Al2PN (R3m): finding the share of Al replaced by Si that gives the wanted lattice parameter c

To find the share of Al replaced by Si at which the lattice parameter c of Al2PN (R3m) comes to 17.2465 Å, give or take 0.0100 Å, I did a series of PBEsol runs in CP2K 2026.2. Runs are possible at 0, 7.14, 12.5 and 25 % and at no other settings.

Starting at 0 %, I get 17.4678 Å. The next run uses 12.5 % and gives 17.3989 Å. I chose it because the first run, made at the extreme setting, gave a result that was too high, so only settings on one side were left.

I kept going the same way, to 25 %, and got 17.2524 Å. This lies within the tolerance, which ends the search after three runs.

Here are all the runs described above, in the order I made them.

```
share replaced (%)	c (Å)
0	17.4678
12.5	17.3989
25	17.2524
```